The question was which of 12 films with (100) faces has an electron affinity of 3.9 eV, to within 0.1 eV. I calculated the electron affinity for one candidate at a time with PBE+D3(BJ) in CP2K. Bear in mind that the structures were relaxed with a different method, PBE, before these runs.

The candidates' band gaps, from calculations done earlier, are set out in this table:

```
candidate          crystal structure                    film  band gap (eV)
LaLuO3(100)                     Pnma                  12.0 Å            3.1
Na4AgCl5(100)                   Immm                   6.0 Å            1.5
Al2In3Sb3As2(100)               Imm2                   4.4 Å            1.0
Cs2SeC2SN2(100)                    –  8 Å, Se at the surface            3.8
Al5P4N(100)                     Imm2                   5.6 Å            0.4
Mg2ZnO3(100)                    C2/m                   6.4 Å            2.3
Zn5TeSe2S2(100)                I-4m2                   4.0 Å            1.8
Na2Ag2TeO(100)                  Cmm2                  16.3 Å            1.6
SnSiO4(100)                     P2_1                  13.9 Å            2.6
AlIn4P5(100)                     I-4                  18.5 Å            1.0
CsCSN(100)                         –   8 Å, S at the surface            4.0
BaCdSbF(100)                  P4/nmm                   7.0 Å            0.5
```

Among films with (100) faces, a larger band gap usually goes with a smaller electron affinity, at least in earlier results. That steered which candidates I picked. I started with Zn5TeSe2S2(100), which came out at 3.4 eV. That is too low, so the next candidate had a smaller band gap: Na4AgCl5(100), at 1.5 eV. It gave 3.5 eV. Since the result is below the target, I picked Al2In3Sb3As2(100), whose band gap is smaller, at 1.0 eV. It came out at 3.9 eV. So this is the crystal in question, and the search ended after three runs.